## A wanted maximum zone-centre phonon frequency without LO shift sought among crystals of three elements

Among 12 crystals of three elements, one with a maximum zone-centre phonon frequency without LO shift of 673 cm⁻¹, within 20 cm⁻¹, is sought. The maximum zone-centre phonon frequency without LO shift is calculated for one candidate after another with PET-OMat-S in UPET. The volume per atom of each candidate is known from earlier calculations and is listed below.

\begin{tabular}{lrr}
\hline
candidate & structure & volume per atom (Å³) \\
\hline
Si5SnC6 & P31m & 11.33 \\
ZrNbAg2 & Amm2 & 18.84 \\
Co3Au3O8 & R32 & 12.53 \\
Ni3Sn2Bi2 & Cm & 19.75 \\
CuAu2Sn & P3m1 & 19.07 \\
Lu2NiSi3 & P-6m2 & 17.48 \\
Hf2W2N5 & C2/m & 11.52 \\
Pb3TeSe2 & I4/mmm & 31.95 \\
BiVO4 & Cmmm & 13.33 \\
AlGa4P5 & R3m & 20.87 \\
TiWSi2 & Pmc2\_1 & 14.49 \\
Ti8CN3 & Cmmm & 12.61 \\
\hline
\end{tabular}

The choice is guided by earlier results for crystals of three elements, in which those with a larger volume per atom mostly have a lower maximum zone-centre phonon frequency without LO shift.

As the first candidate, ZrNbAg2 is calculated, and its maximum zone-centre phonon frequency without LO shift comes out as 184 cm⁻¹. The value lies below the target. The next candidate, Si5SnC6, has a smaller volume per atom (11.33 Å³) and yields 847 cm⁻¹. Linear estimation from the last two results gives a volume per atom of about 13.30 Å³. The nearest remaining candidate, BiVO4 (13.33 Å³), is calculated and gives 648 cm⁻¹. A volume per atom of about 13.08 Å³ is estimated for the target by a straight line through the last two points. Ti8CN3, with 12.61 Å³, comes nearest and yields 665 cm⁻¹. With this result, the search is concluded. This crystal meets the target.